### Finding the biaxial strain in the (0001) plane at which GaInS2 (P-3m1) reaches a target density

At what biaxial strain in the (0001) plane is the density of GaInS2 (P-3m1) 4.336 g/cm³, to within 0.009 g/cm³? We find out with PBE+D3(BJ) calculations in VASP. Runs are possible only at -1.5, -0.75, 0, +0.75 and +1.5 %.

At +0.75 %, the first result is 4.289 g/cm³. Because stretching a crystal usually lowers its density, a value that is too low calls for a step toward 0 %. That run yields 4.334 g/cm³. That is within the tolerance. The search ends after two runs.